The question here is which of the 11 crystals of space group Cm comes to a band gap of 2.5 eV, to within 0.1 eV. Calculations are done one candidate at a time, with PBE in Quantum ESPRESSO 7.5. The crystal structures had been relaxed beforehand with PBEsol, not with the method used for these calculations.

Known values of mean atomic mass for all candidates:

| candidate | mean atomic mass (u) |
|---|---|
| MgCd3Se2S2 | 72.9 |
| Hf2WMoO10 | 56.9 |
| GaIn2As3 | 87.4 |
| Al3In2P4N | 44.8 |
| Sc2InBiO6 | 51.0 |
| Zr2N2O | 45.3 |
| Ge2TeS | 76.2 |
| La3Al3N2O6 | 44.4 |
| Ni3Sn2Bi2 | 118.8 |
| Ta3Si3C5 | 62.5 |
| Cd5PbTeSe5 | 107.6 |

The choice was guided by earlier results for crystals of space group Cm: where the mean atomic mass is higher, the band gap is mostly smaller.

1. A first calculation for Al3In2P4N returns 0.7 eV.
2. With the result too low, the next choice is La3Al3N2O6, which has a lower mean atomic mass (44.4 u). The calculation gives 2.5 eV.

The search ends with this crystal, whose result is within the tolerance.